Calculations with PET-OMat-S in UPET are used to find which of 11 point defects in crystals that contain aluminium reaches a substitution energy of 4.372 eV, within 0.200 eV. We go through the candidates one by one.

Earlier calculations give the change in volume per atom of each candidate. The table below lists these values.

<table>
<tr><th>candidate</th><th>crystal structure</th><th>defect</th><th>change in volume (%)</th></tr>
<tr><td>AlInSbP</td><td>Pmm2</td><td>Si-doped, cell of 32 atoms</td><td>0.4</td></tr>
<tr><td>AlGaO3</td><td>R3c</td><td>Pb-doped, cell of 40 atoms</td><td>3.2</td></tr>
<tr><td>MnAl</td><td>P4/mmm</td><td>Ga-doped, cell of 32 atoms</td><td>0.0</td></tr>
<tr><td>AlInS3</td><td>R32</td><td>Sn-doped, cell of 30 atoms</td><td>0.6</td></tr>
<tr><td>AlGa5Sb6</td><td>Cm</td><td>Si-doped, cell of 24 atoms</td><td>0.1</td></tr>
<tr><td>AlGaBiSb</td><td>P3m1</td><td>Pb-doped, +0.75% biaxial strain in the (0001) plane, cell of 36 atoms</td><td>1.0</td></tr>
<tr><td>ZrHfAl4C5</td><td>R3m</td><td>Hg-doped, cell of 33 atoms</td><td>2.8</td></tr>
<tr><td>AlIn2Sb2As</td><td>P3m1</td><td>Mg-doped, +2% biaxial strain in the (0001) plane, cell of 24 atoms</td><td>0.0</td></tr>
<tr><td>AlCuO2</td><td>R-3m</td><td>Cd-doped, cell of 28 atoms</td><td>5.9</td></tr>
<tr><td>AlGa2InP4</td><td>P-42m</td><td>Si-doped, cell of 32 atoms</td><td>-0.7</td></tr>
<tr><td>NbAlO4</td><td>Pbcn</td><td>Zn-doped, cell of 48 atoms</td><td>1.4</td></tr>
</table>

For point defects in crystals that contain aluminium, earlier results suggest a pattern. Where the change in volume per atom is larger, the substitution energy is mostly higher as well. We let this guide the search.

The first candidate is Ga-doped MnAl, which gives 0.293 eV. Too low. To bring the value up, we move to a larger change in volume per atom. The next candidate is Pb-doped AlGaO3 with 3.2 %, and it gives 4.352 eV. That value is near enough to the target, and we stop here with this crystal.